Which of 8 films with (110) faces that contain ruthenium has a surface energy of 2.094 J/m², within 0.040 J/m²? I calculate the surface energy with r2SCAN in VASP 6.6.1, one candidate at a time. For each candidate, the mean nearest-neighbour distance is available from earlier calculations:

| candidate | crystal structure | film | mean nearest-neighbour distance (Å) |
|---|---|---|---|
| TiRu2Sn(110) | Heusler | 4.4 Å | 2.4990 |
| Ta2NbRu3(110) | P4/mmm | 8.6 Å | 2.6248 |
| ZnRu2Ge(110) | P4/mmm | 4.2 Å | 2.5817 |
| AlRu(110) | CsCl type | 12.6 Å | 2.5706 |
| TiRuTe(110) | half-Heusler | 8.6 Å | 2.5130 |
| TaVRu2(110) | P4/mmm | 6.2 Å | 2.5783 |
| Al3Ru2(110) | I4/mmm | 4.3 Å | 2.5361 |
| Al3CuRu(110) | I4mm | 8.8 Å | 2.5271 |

My choice was guided by earlier results for films with (110) faces that contain ruthenium. In these, a larger mean nearest-neighbour distance mostly comes with a higher surface energy.

My first calculation is for Al3CuRu(110) and gives 1.378 J/m². The last result falls short, so I turn to ZnRu2Ge(110), whose mean nearest-neighbour distance of 2.5817 Å is larger. This gives 1.874 J/m². To bring the value up, I pick Ta2NbRu3(110), with a larger mean nearest-neighbour distance (2.6248 Å), and get 2.390 J/m². The search ends here with no match. Judging by what I have computed and by the rule I followed, the mean nearest-neighbour distance should lie between 2.5817 Å and 2.6248 Å. Among the candidates I have not yet tried, none lies there. Of all the crystals I did compute, ZnRu2Ge(110) came closest, with 1.874 J/m².